Candidates from 10 crystals that contain silicon are calculated one by one with PW91 in VASP 6.6.1 until one has an effective hole mass of 0.40 mₑ within 0.08 mₑ. The calculations use structures previously relaxed with PBE.

The table lists the band gap of each candidate from previous calculations.

```
candidate  structure  band gap (eV)
Si5C3           C2/c          0.448
Hf2SiSnO8         Pc          2.822
SnSiO4          Cmmm          1.854
Si4SnC5          R3m          1.077
HfSiO4          Cmmm          1.773
Si5Ge3          C2/c          0.601
Si5Sn3          C2/c          0.488
ZrSiO4          Cmmm          1.414
HfSiO4        P2_1/c          3.058
Hf2SiSnO8        P-1          2.807
```

Since earlier results for crystals that contain silicon show that a larger band gap mostly goes with a larger effective hole mass, the choice follows this trend. For the first candidate, HfSiO4 (Cmmm), the effective hole mass is 1.74 mₑ. The value exceeds the target, so Si5C3, with a smaller band gap of 0.448 eV, comes next and gives 0.42 mₑ. This result is within tolerance of the target, so this is the crystal sought.